## Finding a target density among crystals that contain molybdenum

We are looking for a crystal among 12 crystals that contain molybdenum whose density is 9.28 g/cm³, give or take 0.10 g/cm³. Each candidate is calculated separately with WC in SIESTA.

Before starting, here is the mean atomic mass of every candidate, taken as known.

```
candidate         structure  mean atomic mass (u)
Re3MoO12               Pmmm                 52.91
AgMo3            Cu3Au type                 98.93
W3MoO12                Pmm2                 52.47
Mo2C              CdI2 type                 67.97
MoSn                 P6_3mc                107.33
Ti2NiMo              P4/mmm                 62.59
W2MoO9                 Cmmm                 50.64
Zn3MoN4                  Pm                 43.51
MoTeO6                 P4mm                 39.94
BaMoO3     cubic perovskite                 56.26
MoP               rock salt                 63.46
TiMo4                  Fmmm                 86.33
```

Earlier results for crystals that contain molybdenum show that those with a higher mean atomic mass mostly have a higher density. We use this to guide the choice. The first candidate is AgMo3, and its density comes out as 10.57 g/cm³. To bring the result down, we choose TiMo4, whose mean atomic mass of 86.33 u is lower. Its result is 9.23 g/cm³. This is the one we were looking for, found after two runs.